### Matching a target refractive index within crystals of space group Fm-3m

Looking among 9 crystals of space group Fm-3m for a refractive index of 2.8 within 0.1. Refractive index is calculated for one candidate at a time, with PBEsol in VASP. The band gap of each candidate is known from earlier calculations.

```
candidate   band gap (eV)
Rb2TiCl6              2.1
SrTi2SnO6             1.4
CaZrF6                7.0
Sr2HfPbO6             2.6
Ba2LaSbO6             4.1
Cs2LiInCl6            2.9
Sr2ZrSnO6             4.1
Sr2HfGeO6             4.6
Ca2ZrTiO6             2.4
```

The choice is guided by earlier results for crystals of space group Fm-3m: where the band gap is larger, the refractive index is mostly lower.

1. Run 1 is Rb2TiCl6, with refractive index at 1.9.
2. The value lies below the target, and a candidate with a smaller band gap is taken: SrTi2SnO6 (1.4 eV), which gives 2.8.

This crystal meets the target of 2.8 within tolerance. Search ends.